### Finding the biaxial strain in the (110) plane at which Ge3N4 (I-43d) reaches the wanted volume per atom

I search for the biaxial strain in the (110) plane that gives Ge3N4 (I-43d) a volume per atom of 11.22 Å³, within 0.02 Å³. The runs use PBE in VASP. I can run the calculations at -2.25, -1.5, -0.75 and 0 % and at no other settings.

I start at 0 % and get 11.60 Å³.
At this point the result is too high, and stretching a crystal usually gives it more volume. That points to -1.5 %, and the run there gives 11.35 Å³.
From the last two runs, a linear estimate gives about -2.28 %. The nearest available setting is -2.25 %, and there I get 11.22 Å³.
This lies within the tolerance, so I stop the search.